We search among 11 crystals that contain aluminium for one whose Young's modulus equals 107 GPa to within 2 GPa. Each candidate is calculated in turn, using PET-OMat-S+D3(BJ) in UPET. Earlier calculations give the mean nearest-neighbour distance of each candidate, and these values are listed in the table below.

| candidate | mean nearest-neighbour distance (Å) |
|---|---|
| Al5GaSb2As4 (P1) | 2.4877 |
| Al3Ga2As3P2 (Imm2) | 2.4093 |
| ZnAlGaSe4 (I-4) | 2.4189 |
| InAlSb2 (P3m1) | 2.7103 |
| Al3Ga2InP6 (Cm) | 2.3685 |
| Al3Ga3Sb2As4 (Cm) | 2.4865 |
| Al2In2SbAsP2 (Pm) | 2.4756 |
| AlGa9In2N12 (P31m) | 1.9548 |
| Al3Ga3Sb3As2P (P31c) | 2.4716 |
| Al2SbAs (P3m1) | 2.5171 |
| Al5Sb3Te3 (Pmm2) | 2.6249 |

Since earlier results for crystals that contain aluminium show that a larger mean nearest-neighbour distance mostly goes with a lower Young's modulus, the mean nearest-neighbour distance of each candidate serves as a guide in choosing which one to try.

For the first candidate, InAlSb2, the Young's modulus is found to be 53 GPa.

Since the value lies below the target, we turn to a crystal with a smaller mean nearest-neighbour distance, namely Al2SbAs with 2.5171 Å, and obtain 80 GPa.

A straight line through the last two results puts the target at a mean nearest-neighbour distance of about 2.3239 Å. Of the candidates left, Al3Ga2InP6 comes nearest, at 2.3685 Å, and it gives 112 GPa.

Drawing a straight line through the two latest results, we expect the target near a mean nearest-neighbour distance of 2.3917 Å. The closest remaining candidate is Al3Ga2As3P2 (2.4093 Å), which yields 108 GPa.

Because this result meets the target of 107 GPa within the tolerance, this crystal is the one the search was after.